At which biaxial strain in the (10-10) plane does the volume per atom of Si5SnC6 (P3m1) reach 11.362 Å³, within 0.030 Å³? Calculations with GFN1-xTB in tblite 0.8.0 answer this. Only the settings -1.5, -0.75, 0, +0.75 and +1.5 % are available for the runs, so the answer has to be one of these.

The search begins with a run at 0 %, which gives 11.597 Å³.

The value so far is too high. Since stretching a crystal usually gives it more volume, the next setting to try is -1.5 %, which gives 11.346 Å³. That result is close enough to 11.362 Å³, and the search stops after two runs.